Reaching a chosen volume per atom in TaCuS3 (Pnma) by adjusting the biaxial strain in the (001) plane

For TaCuS3 (Pnma), the biaxial strain in the (001) plane giving a volume per atom of 20.66 Å³ within 0.03 Å³ is sought through SevenNet-0 calculations in SevenNet. Within this study, simulations are restricted to -1, 0, +1 and +2 %.

The first run, at 0 %, gives 20.21 Å³.

Physical reasoning sets the next step: stretching a crystal usually gives it more volume. As the value is too low, the search continues at +1 % and obtains 20.43 Å³.

Next comes +2 %, the setting closest to the linear estimate of about +2.0 %. It gives 20.67 Å³.

This value is within the tolerance, and the search stops here after three runs.

The table below collects every run reported here, ordered as carried out.

| strain (%) | volume per atom (Å³) |
|---|---|
| 0 | 20.21 |
| 1 | 20.43 |
| 2 | 20.67 |